The question was which of 11 crystals with the half-Heusler structure had a minimum optical phonon frequency of 258.6 cm⁻¹, within 6.0 cm⁻¹. I calculated the minimum optical phonon frequency for one candidate at a time with PET-OMat-S in UPET.

The table below lists the bulk modulus of each candidate, taken from earlier calculations.

\begin{tabular}{lr}
\hline
candidate & bulk modulus (GPa) \\
\hline
TaGaPt & 166.2 \\
HfPtSi & 177.7 \\
LuPtBi & 94.9 \\
NiCuSi & 146.6 \\
RuWSi & 237.0 \\
HfNiGe & 141.9 \\
TiCoP & 182.8 \\
CaMgGe & 35.7 \\
ZrCoP & 170.0 \\
TaTlPt & 145.8 \\
BaSrSn & 21.9 \\
\hline
\end{tabular}

In earlier results for crystals with the half-Heusler structure, the minimum optical phonon frequency was mostly higher when the bulk modulus was higher, which I used to pick the next candidate. I started with TiCoP, which gave 302.9 cm⁻¹. Too high, so I moved to a lower bulk modulus and tried TaTlPt, whose bulk modulus is 145.8 GPa. The result was 127.7 cm⁻¹. A straight line through the last two results put the target at a bulk modulus of about 173.4 GPa. Of the crystals left, ZrCoP came nearest (170.0 GPa), and it gave 259.4 cm⁻¹. Since that was close enough to 258.6 cm⁻¹, this crystal was the one sought.